This search looks for the thickness of a film with (10-10) faces that brings the ionisation energy of AlN (P6_3/mmc) to 4.66 eV within 0.01 eV, using VASP 6.6.1 with PBEsol. Calculations are possible at 8.6, 11.4, 14.3 and 17.2 Å, and at no other settings.

To begin, we calculate at 17.2 Å. The result is 4.63 eV.

With the first run at the end of the range already too low, every remaining candidate lies on one side. The workflow picks 14.3 Å and obtains 4.66 eV.

The result falls within the tolerance, which completes the search.